### Finding the thickness of a film with (001) faces that gives Al2Co (I4/mmm) the wanted work function

For Al2Co (I4/mmm), we search for the thickness of a film with (001) faces that gives a work function of 3.266 eV within 0.040 eV, calculating each setting with PBE in the unnamed plane-wave code. Keep in mind that calculations are available only at 4.1, 8.3, 12.4 and 16.6 Å, so the answer has to be one of these settings.

At 16.6 Å, the first calculation yields 3.014 eV. A value that is too low at an extreme setting leaves only one direction open. Accordingly, 8.3 Å was examined next, and it gave 3.279 eV. The target is met within the tolerance, and the search is complete.